This search targets a band gap of 1.21 eV (within 0.10 eV) among 12 films with (11-20) faces that contain nitrogen. I calculate candidates one by one with r2SCAN+D3(BJ) in the unnamed code. I start from the mean nearest-neighbour distance values of the candidates, known from earlier calculations and collected in the following table.

| candidate | crystal structure | film | mean nearest-neighbour distance (Å) |
|---|---|---|---|
| NbN(11-20) | NiAs type | 9.0 Å | 2.11 |
| Li5NCl2(11-20) | R-3m | 5.4 Å | 2.09 |
| MgGeN2(11-20) | P3m1 | 8.1 Å | 1.85 |
| Sr2N(11-20) | R-3m | 3.8 Å | 2.35 |
| MgMoN2(11-20) | P6_3/mmc | 7.2 Å | 2.00 |
| CdCN2(11-20) | R-3m | 8.8 Å | 1.49 |
| Mg3N2(11-20) | R-3c | 10.8 Å | 2.04 |
| AlN(11-20) | P6_3/mmc | 5.0 Å | 1.87 |
| ScInN2(11-20) | R-3m | 11.5 Å | 2.19 |
| Al2InAsN2(11-20) | P3m1 | 3.5 Å | 1.93 |
| ZnSiN2(11-20) | P3m1 | 4.6 Å | 1.74 |
| MgZn2N2(11-20) | P-3m1 | 9.9 Å | 1.93 |

In earlier results for films with (11-20) faces that contain nitrogen, candidates with a larger mean nearest-neighbour distance mostly showed a smaller band gap. I choose the next candidate accordingly.

1. A first calculation for CdCN2(11-20) yields 2.55 eV.
2. Since the value is too high, the next candidate should have a larger mean nearest-neighbour distance. I take MgGeN2(11-20) (1.85 Å), which yields 1.18 eV.

I therefore take this crystal as the one I was looking for, since its result meets the target within the tolerance. In total I made two runs.